# MoSnTe2S2 (P-6m2): finding the pressure that gives a wanted density

At what pressure does the density of MoSnTe2S2 (P-6m2) reach 6.47 g/cm³, within 0.03 g/cm³? Calculations with rev-vdW-DF2 in VASP were used to find out. Calculations are available only at the following settings: 0, 1.5, 3, 4.5 and 6 GPa.

The first run, at 4.5 GPa, gives 6.80 g/cm³. The value so far is too high. Since pressure raises the density, the next setting to try is 3 GPa, which gives 6.65 g/cm³. A straight-line estimate through the last two runs lands at about 1.2 GPa. Since 1.5 GPa is the nearest available setting, that was run next, giving 6.47 g/cm³. That meets the target within the tolerance, which ends the search after three runs.